This entry determines, by calculations with MS2 in VASP 6.6.1, the pressure that brings the density of Nb (bcc) to 9.069 g/cm³ within 0.030 g/cm³. Calculations are available at the following settings only: 0, 4, 8 and 16 GPa.

The search begins at 0 GPa, which gives 8.699 g/cm³. The search has so far produced a value that is too low. Because pressure raises the density, it proceeds to 4 GPa, where the result is 8.886 g/cm³.

From the last two runs, a linear estimate puts the target at about 7.9 GPa. At 8 GPa, the nearest setting to this, the result is 9.062 g/cm³. This falls within the tolerance of the target, so the search ends.